# Finding the biaxial strain in its plane that gives In2PBr (single layer) a target electron affinity

We want the biaxial strain in its plane at which In2PBr (single layer) has an electron affinity of 5.22 eV, give or take 0.01 eV. The runs below use PBEsol in Quantum ESPRESSO. The settings available are -1.2, 0, +1.2 and +2.4 %. No other values can be run.

The first run, at 0 %, gives 5.32 eV.
Too high, but a single run doesn't show the trend. A second run at +1.2 % gives 5.41 eV.
From the last two results, a straight line hits the target at roughly -1.3 %. The nearest setting, -1.2 %, gives 5.22 eV.
The result is within the tolerance around the target, which ends the search after three runs.